Finding the strain along [100] under uniaxial stress that gives TaW2MoS8 (Pmm2) a wanted density

For TaW2MoS8 (Pmm2) I look for the strain along [100] under uniaxial stress that brings the density to 6.987 g/cm³ within 0.005 g/cm³. The runs are PBE+D3(BJ) calculations done in VASP. I can only run calculations at the following settings: 0, +0.8, +1.6 and +2.4 %.

At 0 % the result is 7.063 g/cm³. Because stretching a crystal usually lowers its density, a value that is too high tells me which side to search. I choose +1.6 % and obtain 6.989 g/cm³. This is within the tolerance, so I stop here.